### Setting the electron affinity of SiGe (zinc blende) by means of thickness of a hydrogen-capped film with (110) faces

This section looks for the thickness of a hydrogen-capped film with (110) faces that gives SiGe (zinc blende) an electron affinity of 3.62 eV, within 0.02 eV. All runs use PBEsol in CP2K. Calculations are available only at 5.9, 9.8, 13.8 and 17.7 Å.

Run 1 is at 13.8 Å and gives 3.54 eV. The value so far is below the target. The direction of change is not yet known. A second run at 9.8 Å gives 3.44 eV.

The value moved away from the target. So the search turns to 17.7 Å, on the other side. The value there is 3.62 eV. The target of 3.62 eV is reached within the tolerance. The search ends after three runs.

For reference, the following table gives every run in the order in which it was made.

<table>
<tr><th>thickness (Å)</th><th>electron affinity (eV)</th></tr>
<tr><td>13.8</td><td>3.54</td></tr>
<tr><td>9.8</td><td>3.44</td></tr>
<tr><td>17.7</td><td>3.62</td></tr>
</table>